For ZnTe (zinc blende), we look for the pressure at which the minimum direct gap equals 1.344 eV within a tolerance of 0.009 eV. The answer is found by running PBEsol calculations in VASP 6.6.1 at several settings. Because runs are possible only at 0, 0.5, 1, 1.5 and 2 GPa, any setting outside this list lies beyond what the data set can address.

The first run, at 0 GPa, gives 1.236 eV. The search began at one end of the settings, where the result turned out too low. Only one direction was left open after that, and the following run, at 0.5 GPa, gave 1.280 eV. A linear estimate from the last two runs places the target near 1.23 GPa, so the next run is made at the nearest available setting, 1 GPa. It yields 1.325 eV.

Since the last change helped but did not go far enough, the next calculation is placed at 2 GPa, beyond the previous setting. It gives 1.410 eV. Since the target falls between the values obtained at 1 GPa and 2 GPa, a run is made at 1.5 GPa, which lies between those settings. It gives 1.368 eV. No setting met the tolerance. 1 GPa and 1.5 GPa are neighbouring settings whose results lie on either side of the target of 1.344 eV, but neither comes close enough. The closer of the two is 1 GPa, with 1.325 eV, and a straight line between the two results reaches the target at about 1.22 GPa.